## Which biaxial strain in the (111) plane gives LiAu (CsCl type) the density I want

The question here is which biaxial strain in the (111) plane gives LiAu (CsCl type) a density of 11.565 g/cm³, within 0.030 g/cm³. I calculated it with AM05 in SIESTA. Runs are possible at 0, +1, +2 and +3 % and at no other settings.

Starting at 0 %, I get 11.751 g/cm³.
The result so far is too high. Since stretching a crystal usually lowers its density, I moved to +1 %, which gives 11.576 g/cm³.
That is close enough to 11.565 g/cm³, so I ended the search here.